I looked for the pressure that brings the minimum direct gap of SiGeN2O (Cc) to 3.927 eV, within 0.020 eV, using PBE in GPAW. Runs are limited to 0, 2, 4 and 6 GPa, and no other settings are available.

The first run, at 0 GPa, gives 3.580 eV. Since the first run used an extreme setting and its value was too low, the search can only move one way from there. The next run, with 4 GPa, gave 3.926 eV. That's within the tolerance, so the search is done.